Which of 15 films with (10-10) faces has an ionisation energy of 5.096 eV within 0.100 eV is determined by r2SCAN calculations in GPAW, one candidate at a time. Each candidate's band gap, as obtained in earlier calculations, is given in the table.

| candidate | crystal structure | film | band gap (eV) |
|---|---|---|---|
| SiC(10-10) | P6_3mc | 5.4 Å, H-capped | 3.611 |
| AlInO3(10-10) | P6_3/mmc | 8.5 Å | 1.937 |
| Na3P(10-10) | P6_3/mmc | 4.3 Å | 0.225 |
| InAs(10-10) | wurtzite | 14.9 Å | 0.711 |
| CsCdBr3(10-10) | P6_3/mmc | 6.6 Å | 3.897 |
| CdPbSe2(10-10) | P6_3mc | 11.0 Å | 1.677 |
| MgO(10-10) | wurtzite | 8.6 Å | 3.526 |
| CdTe(10-10) | wurtzite | 4.0 Å | 2.135 |
| KSnAs(10-10) | P6_3mc | 7.1 Å | 0.487 |
| ZnPbSeS(10-10) | P6_3mc | 10.2 Å | 1.419 |
| KAlMo2O8(10-10) | P-3m1 | 9.7 Å | 0.654 |
| Mg4PBr5(10-10) | P-62m | 6.8 Å | 3.164 |
| GeSn(10-10) | wurtzite | 3.7 Å, H-capped | 1.592 |
| HgTe(10-10) | wurtzite | 12.0 Å | 0.690 |
| Cd3TeSe2(10-10) | P6_3mc | 3.8 Å | 1.883 |

In films with (10-10) faces, earlier results link a larger band gap mostly to a higher ionisation energy. This trend guides which candidate comes next.

First, Na3P(10-10) is calculated: 2.227 eV. To raise the result, MgO(10-10) is chosen for its larger band gap of 3.526 eV. It gives 5.673 eV. Linear estimation from the last two results suggests a band gap near 2.973 eV. Among the remaining crystals, Mg4PBr5(10-10) with 3.164 eV is closest and gives 5.953 eV. The rule of thumb fails for Mg4PBr5(10-10), whose result moved away from the target. So the band gap alone does not determine the outcome. The search continues. To lower the result, CdTe(10-10) is chosen for its smaller band gap of 2.135 eV. It gives 5.558 eV. By a straight line through the two latest results, the target lies near a band gap of 0.931 eV. InAs(10-10), at 0.711 eV, is nearest and gives 5.080 eV. This is within tolerance of the target, 5.096 eV, so this crystal is the one sought. The search took five runs.